For ZrHfSn4S12 (single layer), the strain along a shortest lattice vector under uniaxial stress required for an ionisation energy of 6.642 eV within 0.009 eV is located by successive PBE runs in VASP 6.6.1. Calculations are available only at the following settings: 0, +1, +2 and +4 %.

The first run, at +1 %, gives 6.704 eV.

Too high. To determine the trend, a second run is made at 0 %, yielding 6.640 eV. With this result inside the tolerance, the search concludes after two runs.